Problem: which of 10 point defects in crystals that contain tantalum has a change in volume per atom of -1.09 %, within 0.20 %? We calculate the change in volume per atom one candidate at a time, with rSCAN in VASP.

For each candidate, the distance to the site's neighbours is known from earlier work. We list them here.

```
candidate	crystal structure	defect	mean distance to neighbours (Å)
Ta3SiC2	P6_3/mmc	25% B	2.2548
TaTeF2	P4/mmm	Sb-doped, cell of 32 atoms	2.6725
K2TaSbO6	P4/mmm	16.7% N	2.0232
TiTaSi4	P2_1/m	6.25% Bi	2.7760
TaMoC2	P-6m2	25% Nb	2.2717
Ta5Si3	I4/mcm	16.7% Sb	2.7262
TiTaNbN3	P-6m2	25% Bi	2.8045
TaInS2	P-6m2	Br-doped, cell of 36 atoms	2.6345
TaNbC2	R-3m	V-doped, cell of 28 atoms	2.2094
Ta2W3CN4	P-6m2	O-doped, cell of 40 atoms	2.2401
```

Earlier results for point defects in crystals that contain tantalum show a trend. Those with a larger distance to the site's neighbours mostly have a larger change in volume per atom. We use this to guide the choice.

Step 1: calculate Br-doped TaInS2. The result is 1.57 %.

The last result lies above the target. We pick TaMoC2 with 25% Nb, since its distance to the site's neighbours of 2.2717 Å is smaller. Its result is 0.03 %.

The result exceeds the target. The next candidate should have a smaller distance to the site's neighbours. We take V-doped TaNbC2, whose distance to the site's neighbours is 2.2094 Å, and obtain -1.12 %.

The tolerance is met. We have found the crystal after three runs.